Task: find, among 11 crystals that contain silicon, a crystal whose maximum zone-centre phonon frequency without LO shift is 359 cm⁻¹ (tolerance 8 cm⁻¹). Method: SevenNet-l3i5, program: SevenNet, one candidate per run.

Earlier calculations give the mean nearest-neighbour distance for each candidate, as listed below.

| candidate | mean nearest-neighbour distance (Å) |
|---|---|
| Ni3PdSi3Ge (Pm) | 2.34 |
| HfTi6TaSi8 (Pmm2) | 2.62 |
| TaCoSi (half-Heusler) | 2.45 |
| CoNiSiGe (Pmc2_1) | 2.32 |
| Sr2HfSi2O8 (P4bm) | 1.82 |
| Ti3NbSi4 (Pmmm) | 2.61 |
| TiCo2IrSi4 (Pm) | 2.39 |
| TaReSi2Pb2 (C2/m) | 2.78 |
| HfNiIrSi2 (Cccm) | 2.42 |
| ZrHfFe2Si2 (P-62m) | 2.50 |
| HfTi4Ta5Si6 (Amm2) | 2.61 |

In earlier results for crystals that contain silicon, the mean nearest-neighbour distance and the maximum zone-centre phonon frequency without LO shift mostly move in opposite directions: a larger mean nearest-neighbour distance, a lower maximum zone-centre phonon frequency without LO shift. This trend guides the search among the candidates.

CoNiSiGe is calculated first and gives 379 cm⁻¹. Too high, so a larger mean nearest-neighbour distance is chosen: Ni3PdSi3Ge, at 2.34 Å. Result: 366 cm⁻¹. This crystal meets the target 359 cm⁻¹ within the tolerance, so it is the one sought. The search ends after two runs.